## The biaxial strain in the (100) plane at which Ge2TeS (Cm) attains a prescribed minimum optical phonon frequency

Calculations with PBEsol in VASP are used to find the biaxial strain in the (100) plane at which the minimum optical phonon frequency of Ge2TeS (Cm) matches 43.3 cm⁻¹, with a tolerance of 2.0 cm⁻¹. Runs were possible at 0, +0.5, +1 and +1.5 % only, and the discussion below is confined to these settings.

The search begins at +0.5 %, where the result is 54.3 cm⁻¹. The value lies above the target. To establish the direction of the dependence, the calculation is repeated at 0 %, where the result is 61.6 cm⁻¹. As the last step proved to be in the wrong direction, the search turns to +1 %, on the other side, where the value is 43.2 cm⁻¹. This lies within the tolerance, and the search therefore ends after three runs.